Given 11 films with (11-20) faces, we look for one whose electron affinity equals 3.29 eV within 0.08 eV, calculating candidates one by one with PBEsol in SIESTA. The geometries used here come from an earlier relaxation with r2SCAN. For each candidate, the band gap from earlier calculations is:

```
candidate,crystal structure,film,band gap (eV)
ScInO3(11-20),P3m1,10.1 Å,1.823
AlGa3InP5(11-20),R3m,3.9 Å,1.982
In3AsP2(11-20),P3m1,6.3 Å,0.611
Ga2In3Sb2As3(11-20),R3m,4.3 Å,1.444
In5P3N2(11-20),R3m,7.8 Å,0.702
BaRu2O6(11-20),P-31m,5.3 Å,0.387
Zn4HgTe5(11-20),R3m,6.5 Å,1.725
BaMgC2O6(11-20),R-3m,10.1 Å,3.825
In3AsPN(11-20),P3m1,4.0 Å,1.625
Cd5SeS4(11-20),R3m,4.2 Å,2.321
MgZnO2(11-20),R3m,9.7 Å,2.001
```

The choice is guided by a trend seen in earlier results for films with (11-20) faces: a larger band gap mostly comes with a smaller electron affinity.

For In3AsP2(11-20), the first candidate, the calculation gives 4.45 eV.

The value exceeds the target, so the choice moves to a larger band gap. Cd5SeS4(11-20) (2.321 eV) gives 3.70 eV.

The result exceeds the target. We therefore choose BaMgC2O6(11-20), whose band gap is larger (3.825 eV), and obtain 2.34 eV.

After three runs, the interval for band gap has narrowed to 2.321 eV to 3.825 eV. This follows from the results and from the rule used to choose each candidate. Since no untried candidate lies in the interval, no further run is made. The closest value found was 3.70 eV, obtained for Cd5SeS4(11-20).